ZnSnPbSe4 (I-4): the strain along [001] under uniaxial stress that gives a chosen volume per atom

For ZnSnPbSe4 (I-4), the strain along [001] under uniaxial stress is sought at which the volume per atom equals 30.67 Å³ to within 0.03 Å³. The runs use PBEsol in VASP. Calculations can be done at -2, -1, 0, +1 and +2 % and at no other setting.

Starting at +1 %, the result is 30.53 Å³. It is known that stretching a crystal usually gives it more volume. With the current value too low, the search continues at +2 %, which yields 30.68 Å³. This agrees with 30.67 Å³ to within the tolerance, and the search is complete.